At which strain along [010] under uniaxial stress does the band gap of Al2O3 (C2/m) come to 4.367 eV, within 0.010 eV? Calculations with PBE in ABINIT are used to answer this. Calculations are available only at the following settings: 0, +1.5, +3 and +4.5 %.

A first calculation at 0 % gives 4.449 eV.

The first run used the extreme setting at one end of the available range, and its value was already too high. Only settings on one side of it could therefore bring the value down, and the next run used +1.5 %, which gave 4.373 eV. The run at +1.5 % gives 4.373 eV, which meets the target of 4.367 eV. The search took two runs.